We sought the biaxial strain in the (100) plane at which the strain normal to the plane of Zn2TeSe (P-4m2) reaches 0.80 % to within 0.08 %, using Stillinger-Weber calculations in LAMMPS. Runs are available at -1, -0.5, +0.5 and +1 % and at no other settings.

The first run was performed at +0.5 % and gave -0.41 %. The current result was too low, and given that a crystal that is stretched in a plane usually gets thinner across it, the appropriate next setting was -0.5 %. This run returned 0.41 %. A linear estimate based on the last two runs places the target near -0.98 %. We therefore calculated at -1 %, the closest available setting, and obtained 0.85 %. This meets the target: at -1 %, the value is 0.85 %, reached after three runs.